In this exercise I search 16 crystals that contain lead for a formation energy of −0.867 eV/atom, within 0.100 eV/atom, calculating one candidate at a time with LDA in VASP 6.6.1. Earlier calculations give the volume per atom for each candidate, as listed here.

| candidate | structure | volume per atom (Å³) |
|---|---|---|
| CaZr2PbO6 | Pmm2 | 13.856 |
| PbSe | rock salt | 27.671 |
| Si2Ge2PbC | Imm2 | 19.326 |
| SrTiNbPbO6 | I-4 | 12.178 |
| MgZn4PbS6 | R3m | 21.018 |
| Pd4Ge2SnPb | P2_1 | 17.411 |
| AlAgPbAs2 | Pmmm | 26.066 |
| Si5Ge2PbC4 | R3 | 14.445 |
| MgCd3Pb2O8 | R-3m | 13.566 |
| TiCrPb2O6 | P4/mmm | 11.327 |
| Sn3Pb4Se7 | R3m | 26.746 |
| SiPb3S8 | R-3m | 23.243 |
| SrHf2PbO6 | P4/mmm | 13.488 |
| MnAgPtPb | F-43m | 17.146 |
| BaSrZrPbO6 | Pmmm | 14.509 |
| PbS | zinc blende | 34.044 |

To pick candidates, I rely on what earlier results show for crystals that contain lead: those with a larger volume per atom mostly have a higher formation energy.

I start with SrHf2PbO6. The calculation gives −3.335 eV/atom. This is too low, so I take a crystal with a larger volume per atom next: Sn3Pb4Se7, whose volume per atom is 26.746 Å³. It gives −0.490 eV/atom. From a linear estimate through the last two results, I expect the target near a volume per atom of 24.989 Å³. The closest remaining candidate is AlAgPbAs2, at 26.066 Å³. It yields 0.232 eV/atom. This does not follow the rule of thumb: the result for AlAgPbAs2 is further from the target. So volume per atom is not everything, and the search goes on. Since the value is too high, I move to MgZn4PbS6, whose volume per atom is smaller at 21.018 Å³. The result is −0.865 eV/atom. With this result I have found the crystal I was looking for.